### Selecting from crystals of the CsCl type by density

Of 13 crystals of the CsCl type, which reaches a density of 12.581 g/cm³ (tolerance 0.400 g/cm³)? Each candidate is calculated in turn with TPSS in VASP 6.6.1. The mean atomic mass is already known for each candidate:

```
candidate  mean atomic mass (u)
NbRu                      96.99
InI                      120.86
MgAg                      66.09
NiAu                     127.83
AgSn                     113.29
CdAg                     110.14
TiPt                     121.47
VRu                       76.01
LiBi                     107.96
TaRu                     141.01
AlRu                      64.03
FeCo                      57.39
InBr                      97.36
```

Earlier results for crystals of the CsCl type show that a higher mean atomic mass mostly goes with a higher density. This guides the choice of the next candidate. First run on NbRu: 10.131 g/cm³. Being below the target, this result points to a crystal with a higher mean atomic mass. InI, whose mean atomic mass is 120.86 u, gives 5.524 g/cm³. Contrary to the expected trend, InI ends up further from the target. The mean atomic mass does not account for everything. A higher mean atomic mass should raise the result. Candidate TaRu (141.01 u) gives 14.874 g/cm³. A linear estimate through the last two points gives a mean atomic mass of about 136.07 u. Candidate NiAu (127.83 u) is nearest and gives 15.270 g/cm³. The result for NiAu moved away from the target, against the rule of thumb. The mean atomic mass is not all that counts. Since the value is above the target, TiPt follows, with its lower mean atomic mass of 121.47 u. It gives 12.806 g/cm³. This crystal meets the target within tolerance, found after five runs. End of search.